Which of 16 crystals that contain bromine has a band gap of 2.04 eV, within 0.20 eV, is examined here with LDA in the unnamed code, the band gap being calculated for one candidate at a time.

The table below lists the known mean atomic mass of each candidate.

```
candidate         structure  mean atomic mass (u)
CsHgBr3    cubic perovskite                114.64
SnBr4                P2_1/c                 87.67
CsGeBr3               Pm-3m                 89.05
KBr             zinc blende                 59.50
KBr               CsCl type                 59.50
HgBr                 I4/mmm                140.25
TlBr                  Fm-3m                142.14
BiBrO                P4/nmm                101.63
AgBr              rock salt                 93.89
BaBr2                  Pnma                 99.05
TlBr                   Cmcm                142.14
RbBr            zinc blende                 82.69
NbBr5                  Pnma                 82.07
NaBr              rock salt                 51.45
CsGeBr3    cubic perovskite                 89.05
PbBiBrO2               I4mm                105.62
```

In earlier results for crystals that contain bromine, crystals with a higher mean atomic mass were mostly found to have a smaller band gap, and this was taken into account in choosing the next candidate.

A value of 3.92 eV is found for the first candidate, RbBr. The result lies above the target. Accordingly, CsHgBr3, whose mean atomic mass of 114.64 u is higher, is calculated next and gives 0.00 eV. From a straight line through the last two points, the target is expected near a mean atomic mass of 98.01 u. Among those remaining, BaBr2 (99.05 u) is nearest, and its calculation gives 3.89 eV. Linear estimation based on the previous two results points to a mean atomic mass of about 106.46 u. Accordingly, PbBiBrO2, with 105.62 u, is calculated next, giving 1.64 eV. A straight-line estimate through the latest two results gives a mean atomic mass of about 104.45 u. Of the candidates not yet calculated, BiBrO lies nearest, at 101.63 u, and yields 2.04 eV. The target of 2.04 eV is reached within the tolerance, and the search was completed after five runs with this crystal.